### Locating a required ionisation energy among films that contain rubidium

Among 13 films that contain rubidium, one is sought whose ionisation energy lies within 0.2 eV of 3.6 eV. Each candidate is calculated in turn with PBE in Quantum ESPRESSO. The table below lists the band gap of each candidate, taken from earlier calculations.

| candidate | crystal structure | film | band gap (eV) |
|---|---|---|---|
| CsRbClF(110) | P4mm | 12.6 Å | 4.623 |
| CsRbGeF6(110) | F-43m | 6.4 Å | 5.990 |
| RbNaTiF6(110) | F-43m | 9.0 Å | 4.250 |
| Cs4RbF5(010) | C2/m | 4.3 Å | 4.420 |
| CsRbI2(110) | – | 11 Å, Rb at the surface | 3.334 |
| RbLaO2(11-20) | R-3m | 5.6 Å | 1.411 |
| Rb2S(111) | antifluorite | 4.5 Å | 1.606 |
| RbNaS(111) | – | 9 Å, Na at the surface | 1.634 |
| Rb2SnF6(10-10) | P-3m1 | 21.4 Å | 5.229 |
| RbF(001) | rock salt | 5.7 Å | 4.738 |
| Rb2TiCl6(111) | Fm-3m | 17.7 Å | 2.218 |
| CsRbAu2Se2(010) | Amm2 | 10.8 Å | 1.533 |
| RbKGeF6(11-20) | P3m1 | 8.8 Å | 5.269 |

Among films that contain rubidium, earlier calculations indicate that a larger band gap usually goes with a higher ionisation energy, and the search is guided accordingly.

The first candidate is CsRbI2(110), and its ionisation energy comes out at 5.3 eV. This is too high, so a crystal with a smaller band gap is taken next: RbNaS(111), with 1.634 eV. It gives 4.1 eV. Estimate (straight line through the last two results): band gap about 0.926 eV. Nearest remaining: RbLaO2(11-20) (1.411 eV). Result: 2.8 eV. Below target. Next: Rb2S(111), larger band gap (1.606 eV). Result: 2.9 eV. No crystal was found to meet the target of 3.6 eV. According to the rule governing the search and the values obtained so far, the required band gap lies between 1.606 eV and 1.634 eV, and none of the untried candidates lies within that span. Closest recorded value: 4.1 eV, for RbNaS(111).